# Picking one of the crystals that contain aluminium by its formation energy

We search 10 crystals that contain aluminium for a formation energy of -1.2646 eV/atom. The tolerance is 0.0300 eV/atom. Candidates are calculated one at a time with PET-MAD-S 1.6+D3(BJ) in UPET 0.3.1. The candidates and their known mean atomic mass:

| candidate | structure | mean atomic mass (u) |
|---|---|---|
| Y2ScAlN4 | C2/m | 38.2 |
| Al2In2As3P | Cm | 67.4 |
| Y2AlGa3In2N8 | Pm | 47.2 |
| Al8Se7S | P3m1 | 50.0 |
| ScAl2InN4 | R-3m | 33.7 |
| Li2Al2TeSe3 | C2 | 54.0 |
| Sc2Al2GaInN6 | C2 | 34.4 |
| ScAl2Ga3As6 | P3m1 | 63.1 |
| ZnAl2P2I2 | Fmm2 | 62.2 |
| AlB7N8 | Imm2 | 13.4 |

The trend holds within crystals that contain aluminium. Earlier results link a higher mean atomic mass to a higher formation energy in most cases. So the mean atomic mass guides the choice. The first candidate is Sc2Al2GaInN6. Its formation energy comes out as -1.2331 eV/atom. The result is too high. ScAl2InN4 has a lower mean atomic mass, namely 33.7 u. It comes out at -1.2647 eV/atom. This is the crystal we wanted. No further candidates are needed.